## Target effective hole mass: a search through crystals of space group Cm that contain oxygen

The question is which of 8 crystals of space group Cm that contain oxygen has an effective hole mass of 3.07 mₑ, within 0.09 mₑ. The effective hole mass is calculated with PBE in VASP, one candidate at a time.

Input data: the band gap of each candidate, from earlier calculations.

| candidate | band gap (eV) |
|---|---|
| LuScTa2O8 | 3.629 |
| TiSiN2O | 2.050 |
| HfSiN2O | 3.167 |
| ZnSn5O6 | 1.165 |
| ZrSiN2O | 2.774 |
| LiZrTiBiO6 | 3.030 |
| ScIn3O6 | 1.570 |
| Mg2Zn2Cd2S5O | 1.294 |

The choice of candidates relies on earlier results for crystals of space group Cm that contain oxygen. There, the effective hole mass mostly rises with the band gap. Those with a larger band gap mostly have a larger effective hole mass. The first candidate is ZrSiN2O. Its effective hole mass comes out as 1.40 mₑ. Since the value is too low, HfSiN2O follows. Its band gap of 3.167 eV is larger. The calculation gives 1.44 mₑ. The result falls short. The search moves to a larger band gap. The candidate is LuScTa2O8, at 3.629 eV. The result is 8.71 mₑ. Outcome: no crystal found. Range expected for the band gap: 3.167 eV to 3.629 eV. This range follows from the results so far and the search rule. No untried candidate lies within it. Closest result: 1.44 mₑ, obtained for HfSiN2O. Runs made in total: three runs.